# Finding the biaxial strain in the (0001) plane that gives SiGe9 (R3m) the wanted volume per atom

This search looks for the biaxial strain in the (0001) plane that gives SiGe9 (R3m) a volume per atom of 23.068 Å³, within 0.090 Å³. All runs use PET-OMAD-S in UPET. Runs can only be done at the following settings: -1.2, 0, +1.2 and +2.4 %.

The first result, at +2.4 %, is 23.310 Å³.

Running +1.2 % next gives 22.878 Å³. The choice of side comes from the fact that stretching a crystal usually gives it more volume, and the value before it was too high.

The search ends without a match. The target of 23.068 Å³ lies between the results for +1.2 % and +2.4 %, which are neighbouring settings, but neither result is within the tolerance. The closest is +1.2 % with 22.878 Å³. A straight line between the two results would reach the target at about +1.7 %.